## Finding the share of Si replaced by Sn that gives Si3Ge3N8 (P-6) a chosen lattice parameter c

The aim here is to find the share of Si replaced by Sn at which the lattice parameter c of Si3Ge3N8 (P-6) reaches 3.15 Å, to within 0.01 Å. This was done with calculations using PBEsol in VASP. Because the available runs cover just 0, 33.3, 66.7 and 100 %, the question can only be answered to the resolution of these settings.

At 33.3 %, the first calculation gives 3.08 Å. This is too low, and one run does not show which way to go, so a second run was made at 0 %. It gives 2.99 Å. A straight line through the last two runs reaches the target at about 59 %. The nearest available setting is 66.7 %, which gives 3.16 Å. The result is within the tolerance of the target, so the search finished after three runs.